The question addressed was at what share of V replaced by Mn the volume per atom of VFeCoSi (F-43m) would be 11.22 Å³, with a tolerance of 0.01 Å³. It was answered by a series of PBE calculations in VASP 6.6.1. No settings other than 0, 25, 50, 75 and 100 % could be used for the runs.

Starting at 75 %, the calculation gave a value of 11.06 Å³. Being too low, the result called for a second run, since one run alone did not indicate the direction. At 100 %, the value was 10.97 Å³. A linear estimate from the last two runs placed the target near 31 %. The run was made at the closest available setting, 25 %, and gave 11.21 Å³. The value was within the tolerance, so the search concluded after three runs.

The runs were made in the order shown in the table below.

```
share replaced (%)  volume per atom (Å³)
75                                 11.06
100                                10.97
25                                 11.21
```